# Finding a target band gap among crystals that contain aluminium

Which of 10 crystals that contain aluminium has a band gap of 0.474 eV, within 0.100 eV? We calculate the band gap for one candidate at a time, with PBE+D3(BJ) in GPAW 26.7.0. The crystal structures were relaxed beforehand with PBE.

We start from the mean atomic mass, which is known for all candidates:

```
candidate,mean atomic mass (u)
Al2GaInP4 (Cm),45
LaAlO3 (cubic perovskite),43
GaAlAs2 (R3m),62
AlPO4 (P3_121),20
GaAlP2 (R3m),40
Al2SbAs (R3m),63
GaAlN2 (Ima2),31
AlIn3As4 (Amm2),84
AlGa2AsP2 (P3m1),51
Al4SbAsP2 (Cm),46
```

The mean atomic mass helps us here. In earlier results for crystals that contain aluminium, crystals with a higher mean atomic mass mostly had a smaller band gap. First we calculate GaAlAs2. Its band gap is 0.714 eV. Too high. We need a higher mean atomic mass, so we take Al2SbAs (63 u). It gives 0.406 eV. It is within the tolerance, so the search ends with this crystal.